For TaC (rock salt), we looked for the pressure at which the Drude plasma energy was 8.57 eV, give or take 0.01 eV. We ran r2SCAN in the unnamed code at one setting after another. We could only run calculations at 0, 4, 8, 12 and 16 GPa, so we limited the search to these settings.

We began with a run at 12 GPa, which gave 8.63 eV.

The result was too high. With only one point we could not know which way to go, so a second run at 8 GPa followed. It gave 8.57 eV. That result fell within the tolerance of the target, and we ended the search after two runs.